### Band gap of SiO2 (rutile) as a function of strain along [110] under uniaxial stress, and where it meets the target

For SiO2 (rutile), the aim is to find the strain along [110] under uniaxial stress at which the band gap becomes 7.71 eV, within 0.03 eV. This was done with G0W0@PBE, using ABINIT. Before these calculations, the structures had been relaxed with PBEsol. Keep in mind that we can run it at 0, +1.5, +3 and +4.5 %, and at no other setting.

Starting at +4.5 %, the result was 7.45 eV.

The first run was at one end of the available settings, and its result came out too low. That leaves only the settings on one side, so the next run used +1.5 %, which gives 7.77 eV.

The results at +1.5 % and +4.5 % bracket the target, so the next run was at +3 %. It gave 7.60 eV.

The search ends without a setting that meets the tolerance. The target of 7.71 eV falls between the results for +1.5 % and +3 %, which are neighbours among the available settings, yet neither is close enough. The nearer one is +1.5 %, with 7.77 eV, and a straight line between the two results reaches the target at about +2.0 %.